Dependence of the band gap of TiAsCl (P3m1) on biaxial strain in the (0001) plane

The aim is to find the biaxial strain in the (0001) plane at which the band gap of TiAsCl (P3m1) reaches 0.797 eV, within 0.010 eV. This is determined by calculations with PBE+D3(BJ) in VASP 6.6.1. Of all conceivable settings, runs are possible only at 0, +1, +2 and +3 %.

The first run, at 0 %, gave 0.504 eV. A value that was too low was obtained with the first run, which used an extreme setting. Settings on one side only are left to be tried. +1 % was run next and yielded 0.625 eV. A linear estimate from the last two results places the target near +2.4 %. The closest available setting is +2 %, which gave 0.726 eV. Joining the last two results by a straight line puts the target at roughly +2.7 %. At +3 %, the nearest available setting, the result was 0.794 eV. The required value of 0.797 eV is reproduced within the tolerance. No further settings were tried.